Selecting a crystal by effective hole mass among crystals of three elements

PBE+D3 calculations in Quantum ESPRESSO are run one candidate at a time to find which of 10 crystals of three elements has an effective hole mass of 0.57 mₑ, within 0.05 mₑ. Structures used here come from an earlier relaxation with PBE+D3(BJ). Each candidate's band gap, known from earlier calculations, is given in the following table.

| candidate | structure | band gap (eV) |
|---|---|---|
| Sb4Se3S3 | Pmn2_1 | 0.916 |
| Mg2IBr3 | P3m1 | 3.026 |
| MgZnCl4 | P2/m | 4.357 |
| GaInSe2 | R3m | 0.328 |
| GaInSe2 | P6_3mc | 0.394 |
| GaInS2 | P6_3mc | 0.991 |
| ZnSiN2 | R3m | 0.737 |
| B2PN | Cmm2 | 0.604 |
| Al4Se3S | P3m1 | 1.227 |
| In2SeS | P-3m1 | 0.575 |

Earlier results for crystals of three elements show that those with a larger band gap mostly have a larger effective hole mass, and this guides the choice.

First, GaInSe2 (R3m) is calculated, giving 0.12 mₑ.

Too low. Next comes Al4Se3S, whose band gap is larger at 1.227 eV, and it gives 0.46 mₑ.

Since the result is too low, Mg2IBr3 is chosen for its larger band gap (3.026 eV). It gives 0.58 mₑ.

The search is complete, since this crystal's result is within the tolerance.